Our goal was a uniaxial stress of 4.64 GPa, within 0.50 GPa, for VAlC2 (P3m1). The question was which strain along [0001] under uniaxial stress gave this, and we found out by calculation with PBEsol in VASP. We could only run calculations at -2, -1, +1 and +2 %, so we limited the search to these settings.

At -1 %, the first calculation gave -2.57 GPa. We were too low at this stage. Since more stretching needs more tensile stress, we moved to +1 %, on the side that should correct this. That run gave 2.40 GPa. From the last two points, a straight line gave about +1.9 % for the target. The nearest available setting was +2 %. It gave 4.61 GPa. The value lay within the tolerance, and the search was complete after three runs.

Here are all of the runs from this walkthrough, listed in the order they were made.

| strain (%) | uniaxial stress (GPa) |
|---|---|
| -1 | -2.57 |
| 1 | 2.40 |
| 2 | 4.61 |